Using rev-vdW-DF2 in Quantum ESPRESSO 7.5, we vary the strain along [11-20] under uniaxial stress for SiC (P-6m2) until its Poisson's ratio comes to 0.233, within 0.002. We can run the calculations at -3, -2, -1 and 0 %, and at no other settings.

Starting at -2 %, we get 0.256. The value is above the target. Since one run gives no direction, we try 0 % next, which gives 0.233. At 0 %, the result of 0.233 meets the target of 0.233, after two runs.